At which strain along [100] under uniaxial stress does ScNbO4 (Cmmm) have a density of 4.69 g/cm³? A deviation of up to 0.01 g/cm³ is accepted. The search uses PBEsol calculations run in VASP. The set of accessible settings is limited to -1.6, -0.8, 0, +0.8 and +1.6 %.

At 0 %, the first run gives 4.75 g/cm³. Status: the value is too high. Known relation: stretching a crystal usually lowers its density. Next setting: +1.6 %. Result: 4.69 g/cm³. This value is within the tolerance around the target of 4.69 g/cm³. The search is complete after two runs.